Among 12 crystals that contain scandium, we seek one whose maximum zone-centre phonon frequency without LO shift is 306.83 cm⁻¹, to within 20.00 cm⁻¹. Runs in VASP with PBEsol give the maximum zone-centre phonon frequency without LO shift candidate by candidate.

Earlier calculations give the volume per atom of each candidate:

| candidate | volume per atom (Å³) |
|---|---|
| ScTaAlGa (Pmm2) | 17.075 |
| YScN2 (P4/nmm) | 12.846 |
| Sc4AlN5 (C2/m) | 10.662 |
| ScAlInN3 (Imm2) | 10.778 |
| LaScAl2O6 (Fm-3m) | 10.123 |
| LaScInN3 (Imm2) | 14.439 |
| RbScO2 (P6_3/mmc) | 16.296 |
| MgScSe2I (I-4m2) | 28.924 |
| YSc2GaN4 (Pmmm) | 11.600 |
| Sc2TiSnO7 (Cm) | 13.718 |
| Sc2O3 (R3m) | 12.132 |
| YSc2InN4 (Cm) | 12.338 |

In crystals that contain scandium, a larger volume per atom usually comes with a lower maximum zone-centre phonon frequency without LO shift, according to earlier results. The search relies on this. For Sc2TiSnO7, the first candidate, the calculation gives 925.14 cm⁻¹. Since the value is too high, we choose MgScSe2I, whose volume per atom is larger at 28.924 Å³. Its result is 294.77 cm⁻¹. This crystal is the one the search looks for, and the search ends after two runs.